## Choice of biaxial strain in the (001) plane for a target density in Ga3As2N (I-4m2)

The biaxial strain in the (001) plane at which the density of Ga3As2N (I-4m2) equals 5.48 g/cm³, to within 0.01 g/cm³, is found by calculations in UPET 0.3.1 with PET-OMat-S+D3(BJ). Runs can be carried out at -0.8, 0, +0.8 and +1.6 % and at no other setting.

First run: 0 %, result 5.57 g/cm³.

With the value too high, the next setting is chosen on the side indicated by physics: stretching a crystal usually lowers its density. This gives +1.6 %, with the result 5.48 g/cm³.

This meets the target 5.48 g/cm³ within the tolerance. The search ends, having taken two runs.